**Strain along [110] under uniaxial stress as a means to set the band gap of Ba2SnO4 (I4/mmm)**

The question is at which strain along [110] under uniaxial stress the band gap of Ba2SnO4 (I4/mmm) reaches 2.165 eV, within 0.005 eV. Calculations with PBEsol in CP2K answer it. Runs are available only at -1, 0, +1 and +2 %.

At 0 %, the first run gives 2.234 eV. This is too high. One run does not show which way to go. So a second run is made at +2 %. It gives 2.164 eV. That is within the tolerance, so no further run is needed.